### Tuning the mean nearest-neighbour distance of RbH (rock salt) by share of Rb replaced by Cs

The aim was to find the share of Rb replaced by Cs at which the mean nearest-neighbour distance of RbH (rock salt) came to 3.0131 Å, within 0.0080 Å. The runs used PBEsol in VASP. Only a fixed set of settings was available for the simulations: 0, 25, 50, 75 and 100 %.

At 100 %, the starting point, the result was 3.1308 Å. Since the first run, at one end of the settings, had landed too high, the remaining candidates all lay on one side of it. The calculation at 75 % followed and returned 3.0982 Å. Drawing a straight line through the two latest results suggested about 10 %. The nearest setting, 0 %, gave 2.9634 Å. A straight line through the last two runs reached the target at about 28 %. The nearest available setting was 25 %, which gave 3.0160 Å. With that, the target of 3.0131 Å was met, and the search stopped.